For Si (diamond), we search for the strain along [111] under uniaxial stress that brings the uniaxial stress to −1.6 GPa, within 0.4 GPa. Each run uses modified Tersoff in LAMMPS 22 Jul 2025. The available runs use -2, -1, +1 and +2 %, and nothing lies in between.

The first run, at +2 %, gives 3.7 GPa. So far the value is too high. We know that more stretching needs more tensile stress. This points to −1 % as the next setting, and it yields −1.9 GPa. With −1.9 GPa at −1 %, the result lies close enough to −1.6 GPa, and the search ends after two runs. Exactly −1.6 GPa would correspond to about −0.84 %, interpolating between the runs.